**Finding the share of Ge replaced by Zr at which Si3Ge3N8 (R-3m) reaches a target Debye temperature**

To answer at which share of Ge replaced by Zr the Debye temperature of Si3Ge3N8 (R-3m) reaches 866.91 K within 20.00 K, runs with PET-OMat-S in UPET are carried out. Only the settings 0, 33.3, 66.7 and 100 % were available for the runs.

With 0 % as the first setting, the result is 958.85 K. A value that is too high at an end of the range leaves just one direction to go. So the search moves to 33.3 %. This run gives 855.69 K. Since this result is close enough to the target of 866.91 K, the search ends.